**The strain along a shortest lattice vector under uniaxial stress that gives Ge2TeSe (single layer) a chosen minimum direct gap**

For Ge2TeSe (single layer), the minimum direct gap depends on strain along a shortest lattice vector under uniaxial stress. The aim is a value of 1.022 eV, within 0.005 eV. The calculations are done with HSE12s in VASP 6.6.1. Before these calculations, the structures were relaxed. The method for that step was PBEsol. The settings at which a calculation may be performed are restricted to -1.5, 0, +1.5 and +3 %.

The first result is 0.985 eV. It comes from the run at 0 %. Too low so far. One point cannot show the trend. The next run is at −1.5 %, and it gives 0.960 eV. The last change moved away from the target. The next run goes the other way, to +1.5 %. It yields 1.022 eV. The value is close enough to the target. No further runs are needed.

Below is a summary of all runs. They follow the order in which they were carried out.

| strain (%) | minimum direct gap (eV) |
|---|---|
| 0 | 0.985 |
| −1.5 | 0.960 |
| 1.5 | 1.022 |